## Search over biaxial strain in its plane for a target ionisation energy of NiO2 (single layer)

Using GPAW 26.7.0 with PW91, I looked for the biaxial strain in its plane at which the ionisation energy of NiO2 (single layer) came to 8.146 eV, allowing a deviation of 0.010 eV. Only the settings -1.5, 0, +1.5 and +3 % were available for runs, so I could not check anything in between.

The first run, at 0 %, gave 8.213 eV. This was too high. With only one result I could not tell which way to move, so the second run was at +3 %, giving 8.079 eV.

Drawing a straight line through the last two results put the target at roughly +1.5 %, so I ran the closest available setting, +1.5 %. It gave 8.145 eV. That met the target: at +1.5 % the value was 8.145 eV, against 8.146 eV, after three runs in total.